# Which of the crystals that contain magnesium has the formation energy we are after?

Out of 12 crystals that contain magnesium, which one comes to a formation energy of -0.70 eV/atom, within 0.08 eV/atom? We check the candidates one after another with MACE-MPA-0 in MACE.

The mean nearest-neighbour distance of every candidate is known from previous calculations. Here they are:

| candidate | structure | mean nearest-neighbour distance (Å) |
|---|---|---|
| MgZnS2 | P3m1 | 2.38 |
| Mg5ZnO6 | P2/m | 2.12 |
| MgBe5B4O12 | P2/m | 1.52 |
| MgSiO3 | R3c | 1.82 |
| SrMgCuP2 | P3m1 | 2.63 |
| Mg5CuO6 | C2/m | 2.11 |
| MgAg6P4 | P-6m2 | 2.68 |
| MgZn2Te3 | Imm2 | 2.71 |
| MgCu5O6 | Cm | 1.96 |
| MgZn4Cd3O8 | Pm | 2.04 |
| Sr3MgPtO6 | R-3c | 2.19 |
| Mg2CdO3 | P-3m1 | 2.18 |

Past results for crystals that contain magnesium point the way, since a larger mean nearest-neighbour distance in these crystals has mostly come with a higher formation energy.

We start with MgAg6P4, which comes out at 0.13 eV/atom.

The result is above the target, so we turn to a crystal with a smaller mean nearest-neighbour distance, namely MgZnS2 (2.38 Å), which gives -1.11 eV/atom.

The value lies below the target. A crystal with a larger mean nearest-neighbour distance should help, so SrMgCuP2 (2.63 Å) is next, giving -0.69 eV/atom.

This is the crystal we were looking for.